**Which pressure gives MoSeS (P-6m2) the wanted minimum optical phonon frequency**

At which pressure does the minimum optical phonon frequency of MoSeS (P-6m2) reach 37.58 cm⁻¹, within 0.50 cm⁻¹? We answer this with PBE+D3(BJ) calculations in VASP. Our setup supports runs at 0, 1, 2 and 3 GPa only.

At 0 GPa, the first calculation yields 33.38 cm⁻¹. An extreme setting gives the first value, and that value is too low. The search therefore continues on the one remaining side with 1 GPa, which returns 37.51 cm⁻¹. This value falls within the tolerance, and the search concludes.